To find the pressure that brings the maximum atomic spin moment of CrFe4SiB2 (I4/mcm) to 1.05 μB (within 0.01 μB), I ran a series of PBEsol calculations in VASP. Keep in mind that I can only compute at 0, 2.5, 5 and 10 GPa.

My first run was at 0 GPa, which gives 1.32 μB. With the first run placed at one end of the range of settings and its result too high, all remaining candidates lie on a single side. Among them, 5 GPa comes next, and it gives 1.20 μB. A straight line through the last two runs reaches the target at about 11.2 GPa. The nearest setting I can use is 10 GPa, which gives 1.05 μB. That is within the tolerance, so I stopped there.